## Searching crystals of space group I4/mmm for a crystal with the density I need

Out of 10 crystals of space group I4/mmm, which one has a density of 10.78 g/cm³ within 0.50 g/cm³? Candidates are calculated one at a time with PBE in the unnamed code to answer this. The mean atomic mass is already known for every candidate and is listed below.

| candidate | mean atomic mass (u) |
|---|---|
| Ta2Ru | 154.3 |
| ZrAl2N3 | 31.2 |
| MgCd2O3 | 49.5 |
| AgAs2 | 85.9 |
| BaMg2B2 | 41.5 |
| RbS3 | 45.4 |
| Sr3N | 69.2 |
| W5C | 155.2 |
| Al4Co | 33.4 |
| Nb3Sn | 99.4 |

The choice of candidates is guided by earlier results for crystals of space group I4/mmm, in which a higher mean atomic mass has mostly gone together with a higher density.

For the first candidate, AgAs2, the calculated density is 6.89 g/cm³. Being too low, this calls for a candidate with a mean atomic mass that is higher. Nb3Sn, at 99.4 u, gives 8.67 g/cm³. The value falls short, so the next choice is Ta2Ru, whose mean atomic mass of 154.3 u is higher. Its result is 15.31 g/cm³. Going by the results so far and the rule that guided the search, the crystal we want should have a mean atomic mass somewhere between 99.4 u and 154.3 u, but none of the candidates still untried falls in that range. The closest result came from Nb3Sn, at 8.67 g/cm³, so this is where the search ends after three runs.